The question addressed was which of 8 crystals of space group R3 attains a degree of spin polarisation near the Fermi level of 65.94 %, within 3.00 %. The degree of spin polarisation near the Fermi level was calculated successively for single candidates, using r2SCAN with VASP 6.6.1. Prior to these calculations, the structures were relaxed with PBEsol.

The mean atomic mass was available for every candidate in advance and is tabulated below.

```
candidate   mean atomic mass (u)
Co3RuSi3Ge                    54
FeRuSb2O6                     50
ScFe2BiO6                     46
MnFeSb2O6                     45
Mn3MoGe4                      69
TiFe2BiO6                     46
Fe3PdPt3                     123
Li2IrMoO6                     40
```

Earlier results for crystals of space group R3 show that those with a higher mean atomic mass mostly have a lower degree of spin polarisation near the Fermi level. This is used to guide the choice of candidates.

1. Mn3MoGe4 was calculated first, yielding a degree of spin polarisation near the Fermi level of 4.43 %.
2. The value falls short of the target. Accordingly, Li2IrMoO6, whose mean atomic mass is lower at 40 u, was calculated next and yielded 94.40 %.
3. A linear estimate from the last two results indicated a mean atomic mass of about 49 u. The nearest remaining candidate, FeRuSb2O6 (50 u), yielded 67.63 %.

This crystal meets the tolerance and is recorded as the result of the search, which required three runs.